Matching a required maximum gap near the Fermi level among point defects in crystals that contain tin

Here the task is to find, among 15 point defects in crystals that contain tin, a crystal with a maximum gap near the Fermi level of 1.248 eV, within 0.100 eV. The maximum gap near the Fermi level is calculated in the unnamed plane-wave code with r2SCAN, candidate by candidate. For each candidate the distance to the site's neighbours is already known from earlier work of this kind and appears in the table that follows.

<table>
<tr><th>candidate</th><th>crystal structure</th><th>defect</th><th>mean distance to neighbours (Å)</th></tr>
<tr><td>CdAg2SnSe2S2</td><td>Fmm2</td><td>12.5% Zn</td><td>2.4264</td></tr>
<tr><td>SnO2</td><td>P4_2/mnm</td><td>N-doped, cell of 48 atoms</td><td>2.1093</td></tr>
<tr><td>AlAgSnTe4</td><td>I-4</td><td>Zn-doped, cell of 35 atoms</td><td>2.6574</td></tr>
<tr><td>SiSn6O8</td><td>F-43m</td><td>Bi-doped, cell of 30 atoms</td><td>2.1692</td></tr>
<tr><td>Ge2SnO6</td><td>C2</td><td>Bi-doped, cell of 36 atoms</td><td>2.1093</td></tr>
<tr><td>MgZnSn2O6</td><td>R3</td><td>Sb-doped, cell of 40 atoms</td><td>2.0427</td></tr>
<tr><td>CdSnP2</td><td>I-42d</td><td>Ag-doped, cell of 32 atoms</td><td>2.4944</td></tr>
<tr><td>HfSnO4</td><td>P-42_1m</td><td>In-doped, cell of 24 atoms</td><td>2.1513</td></tr>
<tr><td>Si5SnC6</td><td>P3m1</td><td>B-doped, cell of 48 atoms</td><td>1.9602</td></tr>
<tr><td>Sc2Au2GeSn</td><td>P-4m2</td><td>Zr-doped, cell of 24 atoms</td><td>2.7256</td></tr>
<tr><td>CoCu2SnS4</td><td>I-42m</td><td>Fe-doped, cell of 32 atoms</td><td>2.3028</td></tr>
<tr><td>Ba2SnO4</td><td>I4/mmm</td><td>Pb-doped, cell of 35 atoms</td><td>2.1589</td></tr>
<tr><td>SnS</td><td>Pnma</td><td>Zn-doped, cell of 32 atoms</td><td>2.2674</td></tr>
<tr><td>SnC</td><td>P6_3mc</td><td>16.7% Ga</td><td>2.1043</td></tr>
<tr><td>SnS2</td><td>Fd-3m</td><td>C-doped, cell of 24 atoms</td><td>2.2327</td></tr>
</table>

Earlier results for point defects in crystals that contain tin show that those with a larger distance to the site's neighbours mostly have a smaller maximum gap near the Fermi level. This relation guides the choice among the candidates. For Zr-doped Sc2Au2GeSn, the first candidate, the calculated maximum gap near the Fermi level is 0.353 eV. To raise the value, a crystal with a smaller distance to the site's neighbours is needed. Ag-doped CdSnP2, with 2.4944 Å, gives 0.729 eV. The last two results, joined by a straight line, point to a distance to the site's neighbours of about 2.1753 Å. The next candidate is Bi-doped SiSn6O8, whose distance to the site's neighbours of 2.1692 Å comes closest, and it gives 0.414 eV. The value for Bi-doped SiSn6O8 departs from the target, which the rule of thumb did not predict. The distance to the site's neighbours is thus not all that counts, and the search proceeds. Since the value is too low, B-doped Si5SnC6 is chosen next for its smaller distance to the site's neighbours of 1.9602 Å. It yields 1.258 eV. The value matches 1.248 eV within the tolerance, so this is the crystal sought.